We want the strain along [010] under uniaxial stress at which TaNbP2 (Imm2) has a density of 8.68 g/cm³, to within 0.01 g/cm³. The runs below use r2SCAN in GPAW. Keep in mind that the calculations are available at 0, +1.5, +3 and +4.5 % and at no other settings.

Run 1 is at 0 % and yields 8.78 g/cm³. At this point the result is too high. It is known that stretching a crystal usually lowers its density. Following that, the next run uses +3 %, and the value there is 8.68 g/cm³. That result is close enough to the target, and the search ends.